Goal: a density of 3.802 g/cm³ for SiGe (wurtzite), within 0.007 g/cm³, set by biaxial strain in the (10-10) plane. All runs are Tersoff calculations in LAMMPS 22 Jul 2025. Runs are possible only at 0, +0.8, +1.6 and +2.4 %.

The search begins at +1.6 %, with a result of 3.842 g/cm³.

The current value is too high, and stretching a crystal usually lowers its density. The search therefore moves to +2.4 %. The result there is 3.799 g/cm³.

The result lies within the tolerance, and no further runs are needed.